For MgFeBr3Cl (single layer) we search for the share of Br replaced by I that gives a work function of 4.95 eV within 0.01 eV. Each run is a PBEsol calculation in VASP. The setup allows runs at 0, 66.7, 83.3 and 100 % and at nothing in between.

The first run, at 66.7 %, gives 5.04 eV. That is too high, and a single run does not tell us which way to go, so we make a second run at 0 %. It gives 5.19 eV.

We moved in the wrong direction. The next run is at 83.3 %, on the other side, and gives 5.00 eV. The value moved toward the target but did not reach it, so we push on to 100 %. The result is 4.95 eV. This is within the tolerance, and the search is complete after four runs.